**Protocol: finding a chosen band gap within a set of crystals that contain chlorine**

Which of 10 crystals that contain chlorine has a band gap of 2.26 eV, within 0.20 eV? The band gap is calculated for one candidate at a time with rSCAN in GPAW. Lattice and atomic positions were taken from an earlier relaxation carried out with PBE+D3(BJ). As a guide, the mean atomic mass of each candidate, already known, is listed in the following table.

```
candidate  structure  mean atomic mass (u)
Zn2PCl          P3m1                    49
ZrCl3       P6_3/mcm                    49
BeCl2      CdI2 type                    27
TaPbPCl         P3m1                   114
WMoP2Cl2       P-6m2                    69
MgZnCl4         P2/m                    39
VCl2       CdI2 type                    41
CdCl2           R-3m                    61
HfCl3       P6_3/mcm                    71
Sb2I3Cl3        P31m                    91
```

In earlier results for crystals that contain chlorine, those with a higher mean atomic mass mostly had a smaller band gap. This trend is used to decide which candidate to try next.

The first candidate is WMoP2Cl2, with a band gap of 0.00 eV. Since the value is too low, the next crystal should have a lower mean atomic mass. The choice is VCl2, at 41 u, and it yields 2.16 eV. This meets the target: VCl2 gives 2.16 eV. In all, two runs were needed.